At which strain along [100] under uniaxial stress does Al3Ni2Pt (Fmm2) reach a density of 8.133 g/cm³, within 0.009 g/cm³? I worked this out with PBEsol calculations in VASP. Runs are possible at -2.4, -1.2, 0, +1.2 and +2.4 % and at no setting in between.

The run at 0 % came first, with 8.185 g/cm³. With the current value too high, and given that stretching a crystal usually lowers its density, the sensible next step was +2.4 %. It produced 8.092 g/cm³. A linear estimate from the last two runs gives about +1.3 %. Running at +1.2 %, the nearest setting available, gave 8.139 g/cm³. With that, the target of 8.133 g/cm³ is met within the tolerance, and the search is done.